## The effective electron mass of crystals that contain oxygen and a search for a target value

This part looks for a crystal among 12 crystals that contain oxygen whose effective electron mass is 0.16 mₑ, with a tolerance of 0.02 mₑ. Candidates are calculated one after the other with PBEsol, using GPAW. For each candidate, the minimum direct gap has been calculated before, and the values are given in the table below.

```
candidate      structure  minimum direct gap (eV)
Cd4SiGeO8           P3m1                    1.032
SnO2            P4_2/nmc                    1.025
Ag2CO3            P2_1/m                    1.143
BaTi2PbO6           Pmm2                    2.112
Ge2N2O              Imm2                    3.035
CaMgC2O6             R-3                    5.482
BaMgZrTiO6         F-43m                    1.526
Ca4As2O           I4/mmm                    1.358
SnSiO4          I4_1/amd                    2.283
ZrSnO3              P4mm                    2.013
KNaO        half-Heusler                    2.112
MgZn2CdO4           Amm2                    0.658
```

The choice of candidates was guided by a trend seen in earlier results for crystals that contain oxygen: those with a larger minimum direct gap mostly have a larger effective electron mass.

1. KNaO is calculated first, with a result of 0.36 mₑ.
2. Since the result is above the target, a crystal with a smaller minimum direct gap is chosen next. This is BaMgZrTiO6, whose minimum direct gap is 1.526 eV, and it gives 0.35 mₑ.
3. This is too high, so the next candidate has a smaller minimum direct gap: SnO2, with 1.025 eV. It gives 0.15 mₑ.

This is within the tolerance of the target, so this crystal is the one that was looked for.